## Finding a crystal with a chosen minimum direct gap among crystals of four elements

The goal is to find which of 11 crystals of four elements has a minimum direct gap of 4.2 eV, within 0.2 eV. The minimum direct gap is calculated with WC in GPAW 26.7.0, one candidate at a time. Earlier calculations give the volume per atom for every candidate. We collect them in the following table.

```
candidate    structure  volume per atom (Å³)
Rb2KScF6         Fm-3m                18.340
Al3GaAs2P2       P-4m2                21.710
BeCd2HgTe4        Pmm2                30.694
CaBeSeS           P3m1                22.640
GaIn2AsP2         Imm2                24.504
Al3AgAs2Se2      P-4m2                23.594
BeCd2HgSe4        Pmm2                25.052
Cs2TaNbO6       P4/mmm                13.765
NaZn2TlF6         Pmm2                13.339
ZnCdSeS           P3m1                23.492
BeCd2HgS4         Pmm2                21.764
```

The choice of candidate follows earlier results. For crystals of four elements, the minimum direct gap mostly falls as the volume per atom rises.

The search begins with Al3GaAs2P2. Its minimum direct gap is 1.4 eV.

This result is too low. So the next candidate should have a smaller volume per atom. I chose Cs2TaNbO6, with a volume per atom of 13.765 Å³. It gives 1.4 eV.

Since the value is too low, the search moves to a smaller volume per atom. The next candidate is NaZn2TlF6, with 13.339 Å³. It gives 4.2 eV.

This crystal meets the target. No further candidates need to be checked.